## Finding the pressure at which Al2O3 (R-3c) reaches a target density

We want the pressure at which Al2O3 (R-3c) has a density of 4.12 g/cm³. A tolerance of 0.01 g/cm³ is allowed. The runs use rigid-ion Morse in LAMMPS. Only 0, 2, 4 and 8 GPa can be used as settings.

Starting at 0 GPa gives 4.06 g/cm³. The value so far is too low. Since pressure raises the density, the next setting is 2 GPa. It gives 4.09 g/cm³.

The last two runs define a straight line. It meets the target at roughly 4.0 GPa. At 4 GPa, the nearest setting, we get 4.12 g/cm³. The tolerance is met, and no further run is needed.

The table sums up the runs. The rows follow the order of calculation.

| pressure (GPa) | density (g/cm³) |
|---|---|
| 0 | 4.06 |
| 2 | 4.09 |
| 4 | 4.12 |